**Isotropic strain as a means of setting the shortest interatomic distance of TiB2 (P6/mmm)**

This entry records the search for the isotropic strain at which the shortest interatomic distance of TiB2 (P6/mmm) reaches 1.811 Å, within 0.008 Å. Each run is a PBEsol calculation performed in the unnamed plane-wave code. Calculations are available only at the following settings: -1.04, -0.86, 0, +2.66 and +4.99 %.

Starting at 0 %, the value obtained is 1.742 Å.
So far the result is too low. It is known that stretching the lattice lengthens the bonds. The search therefore moves to +4.99 %, which yields 1.829 Å.
The results at 0 % and +4.99 % bracket the target. A run at +2.66 %, which lies between them, yields 1.789 Å.
Although the target of 1.811 Å lies between the results for +2.66 % and +4.99 %, two adjacent settings, neither result is within the tolerance, and no further setting remains. Of the two, +4.99 % is closer, with 1.829 Å. A linear estimate places the target at about +3.94 %.